**Choice of share of B replaced by Ga for a required density in BN (P-6m2)**

This memo tracks a search on BN (P-6m2). The share of B replaced by Ga is varied until the density is 3.643 g/cm³ within 0.100 g/cm³. All runs use r2SCAN+rVV10 in VASP. The run grid is fixed at 0, 33.3, 66.7, 83.3 and 100 %. Points between these settings cannot be run.

At 66.7 %, the first calculation gives 4.615 g/cm³. Too high, and one point cannot show the trend. Second run at 0 %: 2.357 g/cm³. A straight line through the last two runs reaches the target at about 38 %. The nearest available setting is 33.3 %. It gives 3.657 g/cm³. The target was 3.643 g/cm³. This result is within the tolerance, so the search stops.